Problem: which of 12 crystals that contain scandium has a longitudinal speed of sound of 7.92 km/s, within 0.20 km/s? The longitudinal speed of sound is calculated with PET-OMAD-S in UPET 0.3.1, one candidate at a time. For each candidate, the mean nearest-neighbour distance is already available from previous calculations:

<table>
<tr><th>candidate</th><th>structure</th><th>mean nearest-neighbour distance (Å)</th></tr>
<tr><td>Sc4GaN5</td><td>C2/m</td><td>2.196</td></tr>
<tr><td>ScAl2B5As8</td><td>Cm</td><td>2.173</td></tr>
<tr><td>Y2Sc4InN7</td><td>Cm</td><td>2.248</td></tr>
<tr><td>Sc3Au2Pt</td><td>P-3m1</td><td>2.835</td></tr>
<tr><td>Sc2ZrB6</td><td>R-3m</td><td>2.041</td></tr>
<tr><td>Y2ScGaN4</td><td>R-3m</td><td>2.276</td></tr>
<tr><td>LaSc6GaN8</td><td>C2/m</td><td>2.149</td></tr>
<tr><td>Sc3TiRu4</td><td>Im-3m</td><td>2.710</td></tr>
<tr><td>NaScO2</td><td>R-3m</td><td>2.199</td></tr>
<tr><td>ScCo2Si2</td><td>I4/mmm</td><td>2.352</td></tr>
<tr><td>LaScAs2</td><td>P4/mmm</td><td>2.913</td></tr>
<tr><td>Sc3C2I</td><td>P-3m1</td><td>2.411</td></tr>
</table>

For crystals that contain scandium, earlier results indicate that the longitudinal speed of sound is mostly lower where the mean nearest-neighbour distance is larger. The choice of candidates follows this trend.

The search begins with Sc3TiRu4, which gives 5.42 km/s. Since the value is below the target, we move to a smaller mean nearest-neighbour distance and take Y2ScGaN4, whose mean nearest-neighbour distance is 2.276 Å. The result is 6.83 km/s. The value is below the target. The next candidate, Sc2ZrB6, has a smaller mean nearest-neighbour distance of 2.041 Å and yields 9.90 km/s. From the last two results, a straight line places the target near a mean nearest-neighbour distance of 2.193 Å. Nearest among those left: Sc4GaN5 (2.196 Å). Result: 8.81 km/s. Too high, so a larger mean nearest-neighbour distance is chosen: Y2Sc4InN7, at 2.248 Å. Result: 7.91 km/s. The tolerance is met, and the search ends with this crystal.